Using LDA in CP2K 2026.2, we search for the biaxial strain in the (001) plane that gives InSb (rock salt) a mean nearest-neighbour distance of 2.9750 Å, within 0.0010 Å. At settings other than 0, +0.5, +1 and +1.5 %, no runs could be done.

At 0 %, the first calculation gives 2.9982 Å.

With the first run at the limit of the range and its value too high, only the settings on the far side were left to try. +0.5 % came next and gave 2.9912 Å.

From a straight line through the last two runs, the target should be reached near +1.66 %. The run at +1.5 %, the nearest available setting, gives 2.9755 Å.

This is within the tolerance, so the search ended after three runs.